**A search of crystals of space group P-6m2 that contain selenium by mean nearest-neighbour distance**

I used PBE+D3(BJ) in VASP to find which of 12 crystals of space group P-6m2 that contain selenium reaches a mean nearest-neighbour distance of 2.568 Å. The tolerance was 0.010 Å, and each run covered one candidate. For all candidates, the mean atomic mass is known beforehand:

| candidate | mean atomic mass (u) |
|---|---|
| GaAgTeSe | 96.0 |
| Mo2TeSe3 | 92.7 |
| ScPTe2Se2 | 81.5 |
| ReWSe4 | 114.3 |
| WTeSe | 130.1 |
| ReTeSe | 130.9 |
| NbW2MoSe4S4 | 83.4 |
| WSnSe4 | 103.1 |
| NbSbTe2Se2 | 104.6 |
| Mo2Se3S | 76.8 |
| Nb2SeS3 | 60.2 |
| TiMoSe2O2 | 55.6 |

I went by a trend seen in earlier results for crystals of space group P-6m2 that contain selenium. Those with a higher mean atomic mass mostly have a larger mean nearest-neighbour distance.

1. The search began with Nb2SeS3. That gives 2.497 Å.
2. The value is too low. Next came Mo2Se3S, with a higher mean atomic mass of 76.8 u. That gives 2.486 Å.
3. The rule of thumb doesn't hold for Mo2Se3S. Its result moved away from the target, so mean atomic mass is not the whole story. We fell short. So we pick Mo2TeSe3, which has a higher mean atomic mass of 92.7 u. The result is 2.563 Å.

That settles it, after three runs in total.